## CdCl2 (R-3m): search over biaxial strain in the (0001) plane for a target strain normal to the plane

The question was at which biaxial strain in the (0001) plane the strain normal to the plane of CdCl2 (R-3m) came to −1.5 %, within 0.1 %. This was answered by rev-vdW-DF2 calculations in VASP. We could run the calculations at -1.5, -0.75, +0.75 and +1.5 %, and at no other settings.

Run 1 was made at −0.75 % and gave 0.7 %.

So far the result was too high. It is known that a crystal that is stretched in a plane usually gets thinner across it. On that basis +1.5 % was chosen next. It gave −1.5 %. The result lay within the tolerance, so the search stopped there.